## Thickness of a film with (111) faces needed to reach a target band gap for SrF2 (fluorite)

At which thickness of a film with (111) faces does the band gap of SrF2 (fluorite) reach 6.510 eV, within 0.005 eV? Calculations with PBEsol in Quantum ESPRESSO 7.5 answer this. Runs are possible only at 6.6, 9.9, 13.2 and 16.6 Å.

With 6.6 Å as the starting point, the value is 6.415 eV. Too low: that was the outcome of the first run, made at the end of the available range. With the search now confined to one side, 13.2 Å is tried next and gives 6.500 eV.

Since the last step fell short, the next run goes further, to 16.6 Å, and gives 6.513 eV. The target of 6.510 eV is met within the tolerance, and the search is complete after three runs.